This part of the data set looks for a crystal among 11 crystals of space group Amm2 whose effective hole mass is 0.926 mₑ, to within 0.030 mₑ. Candidates are calculated one after the other with PBE in GPAW 26.7.0.

The following table lists the candidates together with their minimum direct gap, which earlier calculations had already provided.

| candidate | minimum direct gap (eV) |
|---|---|
| Al4As3P | 1.45 |
| Al4SbAs2P | 0.72 |
| HfGeO3 | 3.05 |
| ScNbPb2O6 | 2.88 |
| Na2LiS3 | 1.58 |
| Zr3HfS8 | 0.94 |
| Al3InSb4 | 0.74 |
| Zr2HfSnO8 | 2.84 |
| ZrHfPb2O6 | 2.87 |
| MgCd3Te4 | 0.96 |
| Al4AsP3 | 1.47 |

In earlier results for crystals of space group Amm2, a larger effective hole mass mostly appears together with a larger minimum direct gap, and the search used this relation to decide which candidates to calculate.

A first calculation, for Al4AsP3, returns 0.305 mₑ. That result is too low, so the next candidate is a crystal with a larger minimum direct gap: Zr2HfSnO8, whose minimum direct gap is 2.84 eV. It gives 1.589 mₑ. Being above the target, this calls for a smaller minimum direct gap. The next candidate is therefore Na2LiS3, whose minimum direct gap of 1.58 eV leads to 0.931 mₑ. That result matches the target of 0.926 mₑ, so this crystal is the one that was sought.